Finding the biaxial strain in the (0001) plane that gives Nb4VN5 (P-6m2) a chosen density

The task is to find the biaxial strain in the (0001) plane at which the density of Nb4VN5 (P-6m2) reaches 7.94 g/cm³, within 0.02 g/cm³. We answer this with PET-OMat-S calculations in UPET 0.3.1. Calculations are available only at the following settings: -2, -1, 0, +1 and +2 %.

A first run at +2 % yields 7.44 g/cm³. The current value is too low. Since stretching a crystal usually lowers its density, the next setting has to lie on the side that corrects this, which is 0 %. It gives 7.68 g/cm³. From a straight line through the last two points, the target should lie near −2.2 %. The nearest setting we can use is −2 %, and it gives 7.93 g/cm³. Since this is close enough to 7.94 g/cm³, within the tolerance, no further runs are needed. The search took three runs in total.

The following table gives each run from the steps above, in the order in which they were made.

| strain (%) | density (g/cm³) |
|---|---|
| 2 | 7.44 |
| 0 | 7.68 |
| −2 | 7.93 |